We ask what biaxial strain in the (001) plane brings the density of LuYZrTa (Pmm2) to 9.031 g/cm³, allowing a deviation of 0.009 g/cm³. The answer is sought through calculations with SevenNet-l3i5 in SevenNet. The calculations, however, can be carried out only at the settings -2.25, -1.5, -0.75 and 0 %, and the answer must therefore be sought among these values.

We begin at 0 %, where the calculation gives 8.969 g/cm³. It is known that stretching a crystal usually lowers its density. With the current value too low, this fixes the side on which the search must continue, and the run with −0.75 % returned 9.032 g/cm³. The result falls within the tolerance of the target, and the search is complete after two runs.